For ZnCdO2 (R3m), we search for the pressure that gives a lattice parameter c of 17.16 Å within 0.01 Å, using PET-OMat-S in UPET. Runs exist only at the following settings: 0, 2, 4, 6 and 8 GPa.

Starting at 0 GPa, the calculation gives 17.23 Å. The value so far is too high. Since pressure usually shortens the lattice parameters, the search moves to 4 GPa, which gives 17.10 Å. Drawing a straight line through the last two results, we expect the target at about 2.2 GPa. The run at 2 GPa, the nearest option, yields 17.16 Å. That meets the target: at 2 GPa, the result is 17.16 Å.